Finding the pressure that gives Al4Sb2AsP (Pm) a chosen band gap

At which pressure does the band gap of Al4Sb2AsP (Pm) come to 0.584 eV, within 0.010 eV? We determine this with PBE+D3(BJ) in Quantum ESPRESSO 7.5. The calculations start from crystal structures relaxed with PBE. The available settings are 0, 1.5, 3 and 4.5 GPa, and no others.

We start at 0 GPa and obtain 0.715 eV.

A first result above the target at the outermost setting leaves only one direction open. The search therefore turns to 3 GPa and finds 0.581 eV. The result meets the target within the tolerance, and the search stops after two runs.